# Finding the strain along [100] under uniaxial stress that gives NiPtIr2Si4 (Pm) a chosen volume per atom

Here we search for the strain along [100] under uniaxial stress that gives NiPtIr2Si4 (Pm) a volume per atom of 14.170 Å³, to within 0.009 Å³. The calculations are done with PBE, using VASP. Before we look for an answer, keep in mind that calculations can only be run at a fixed set of settings, namely -1.2, 0, +1.2 and +2.4 %.

To start, we run the calculation at 0 %. It gives 14.230 Å³. Let us use what we know from physics. The current value is too high, and stretching a crystal usually gives it more volume. That points us toward −1.2 %, and the calculation gives 14.168 Å³. Because this is within the tolerance, the search is finished after two runs.